Finding the strain along [001] under uniaxial stress that gives CsPbF3 (cubic perovskite) a chosen transverse strain

For CsPbF3 (cubic perovskite), I searched for the strain along [001] under uniaxial stress that gives a transverse strain of −0.17 % within 0.02 %, using calculations with PBEsol in SIESTA. I could only run the calculations at -1, -0.5, +0.5 and +1 %.

For a starting point I chose +0.5 %. This gave −0.08 %.

Because a crystal that is stretched in one direction usually shrinks across it, and my value was too high, I tried +1 % next and obtained −0.17 %.

That is close enough to the target of −0.17 %, and the search ended after two runs.